# Which of the crystals that contain aluminium has the refractive index we want?

Among 11 crystals that contain aluminium, the aim is one with a refractive index of 2.49, give or take 0.02. The refractive index is calculated with PBEsol in Quantum ESPRESSO for one candidate after another.

Earlier calculations already give the minimum direct gap of each candidate, as the table shows.

| candidate | minimum direct gap (eV) |
|---|---|
| AlGa2BN4 (P-42m) | 2.9 |
| Sc2AlN3 (I-4m2) | 2.4 |
| Al2GaN3 (I4/mmm) | 3.5 |
| Al5GaN6 (R3) | 3.7 |
| Y3Al2InN6 (P31m) | 1.3 |
| LaAlO3 (I4/mcm) | 3.6 |
| ScAl2N3 (I-4m2) | 2.4 |
| ScAl2GaN4 (I-4) | 3.3 |
| ScAlGa2N4 (P-4m2) | 2.5 |
| AlGa3P4 (Pmm2) | 1.5 |
| GaAl3N4 (P3m1) | 3.3 |

Among crystals that contain aluminium, a larger minimum direct gap has mostly gone together with a lower refractive index in earlier results, and that pattern guides the search. To begin, AlGa2BN4 is calculated. Its refractive index is 2.35. To bring the value up, a crystal with a smaller minimum direct gap is chosen: ScAlGa2N4, at 2.5 eV. It gives 2.44. Since the value is below the target, Sc2AlN3 follows, its minimum direct gap of 2.4 eV being smaller. It returns 2.50. This crystal fits, and the search ends here.